I search 9 crystals of space group P4/mmm for a density of 3.8 g/cm³, within 0.1 g/cm³. Each candidate gets its own SevenNet-l3i5 calculation in SevenNet.

Each candidate's mean atomic mass, already known beforehand, is in the table below.

| candidate | mean atomic mass (u) |
|---|---|
| Cs2TaNbO6 | 64 |
| Rb2Zr2O5 | 48 |
| Al2CoRu | 53 |
| YScN2 | 40 |
| Ti2Pb2O5 | 66 |
| SrCaZr2O6 | 41 |
| AlNi5As | 56 |
| Ba2GePbO6 | 65 |
| NbO2F | 36 |

The choice follows a trend from earlier results for crystals of space group P4/mmm: a higher mean atomic mass mostly comes with a higher density.

1. My first calculation is for Rb2Zr2O5 and gives 4.6 g/cm³.
2. Since the result lies above the target, I pick YScN2, whose mean atomic mass is lower at 40 u. It gives 5.0 g/cm³.
3. YScN2 breaks the rule of thumb and lands further from the target. The mean atomic mass is only part of it. Since the result lies above the target, I pick NbO2F, whose mean atomic mass is lower at 36 u. It gives 3.8 g/cm³.

That is within the tolerance, so this is the crystal the search was for.